Looking for the right effective hole mass among crystals of four elements

The search is for one of 8 crystals of four elements with an effective hole mass of 0.57 mₑ, give or take 0.02 mₑ. Each candidate is calculated in turn with r2SCAN+rVV10 in VASP. The minimum direct gap of every candidate is known from previous calculations. Here they are:

\begin{tabular}{lr}
\hline
candidate & minimum direct gap (eV) \\
\hline
GeBi2Sb2Se7 (P3m1) & 0.40 \\
Al2B4P3N3 (Amm2) & 1.55 \\
Y6ScGaN8 (P2/m) & 0.72 \\
Pb4Bi4Te5Se5 (Pm) & 0.85 \\
Sn4Te2SeS (Pm) & 0.49 \\
Y3Sc2In3N8 (Cm) & 1.62 \\
Ga2In2AsP3 (Pm) & 0.67 \\
PtSn2Se3S3 (Cm) & 1.43 \\
\hline
\end{tabular}

Past results for crystals of four elements point the way, since a larger minimum direct gap in these crystals has mostly come with a larger effective hole mass.

1. The search begins with Y6ScGaN8, giving 0.42 mₑ.
2. That falls short of the target, which points to a larger minimum direct gap. The choice is Pb4Bi4Te5Se5, with a minimum direct gap of 0.85 eV, and it comes out at 0.27 mₑ.
3. Contrary to the rule of thumb, Pb4Bi4Te5Se5 takes us further from the target. The minimum direct gap is clearly not the whole story, but the search continues. Since the value falls short, we look for a larger minimum direct gap and choose Y3Sc2In3N8, with 1.62 eV. Its result is 0.56 mₑ.

So this is the crystal we set out to find, and it took three runs to get there.